At which biaxial strain in the (001) plane does the maximum zone-centre phonon frequency without LO shift of Na2CO3 (C2/m) come to 1395 cm⁻¹, within a tolerance of 2 cm⁻¹? This is established through calculations with PBE using VASP. The set of permitted settings comprises -2.4, -1.2, 0, +1.2 and +2.4 % and nothing beyond these.

An initial calculation at 0 % yields 1405 cm⁻¹. As the value is too high and the direction of change is not yet known, a second run at -2.4 % is performed, with a result of 1423 cm⁻¹. A straight line through the last two runs reaches the target at about +1.3 %. The nearest available setting is +1.2 %, which gives 1396 cm⁻¹. With this result the target of 1395 cm⁻¹ is met within the tolerance, and the search is complete.